Finding a crystal with a wanted mean nearest-neighbour distance among crystals that contain oxygen

We are looking for a crystal among 12 crystals that contain oxygen whose mean nearest-neighbour distance is 1.25 Å, to within 0.02 Å. Each candidate is calculated with vdW-DF-C09 in SIESTA, one after the other.

Below is the mean atomic mass of each candidate, which is available before any of the new calculations.

| candidate | mean atomic mass (u) |
|---|---|
| In2O3 (P-3m1) | 55.53 |
| CoPtSeO (R3m) | 87.25 |
| LiGaO2 (P6_3/mmc) | 27.17 |
| Sr2PbO4 (I4/mmm) | 63.78 |
| ScTaO4 (Pc) | 48.32 |
| TiSiN2O (Cc) | 23.99 |
| BaTiO3 (R3m) | 46.64 |
| Ca2Fe2S2OF2 (I4/mmm) | 34.44 |
| NbCrO4 (I-4m2) | 34.82 |
| Na2SnH6O6 (R-3) | 17.78 |
| LaNb2AlO8 (Cm) | 39.97 |
| La2MoO6 (P-31m) | 52.20 |

Among crystals that contain oxygen, a higher mean atomic mass has mostly gone together with a larger mean nearest-neighbour distance in earlier results. That trend helps decide which candidate to try next.

A first run for LaNb2AlO8 yields 1.93 Å.

That is too high, so the next candidate should have a lower mean atomic mass. We chose TiSiN2O, whose mean atomic mass is 23.99 u, and it gives 1.72 Å.

The target lies lower, so we went to a crystal with a lower mean atomic mass: Na2SnH6O6, at 17.78 u, which gives 1.25 Å.

This is within the tolerance, so this crystal is the one sought.